The lattice parameter a of Fe2CoNi (Cm) was to be brought to 8.314 Å, within 0.007 Å, by choosing the pressure. Each run used PBE in VASP. Runs were possible only at 0, 2.5, 5 and 10 GPa.

The search started at 2.5 GPa, which gave 8.355 Å.

The value so far was too high. Since pressure usually shortens the lattice parameters, the next run used 5 GPa, which gave 8.317 Å.

As this lay within the tolerance, the search stopped here, having used two runs.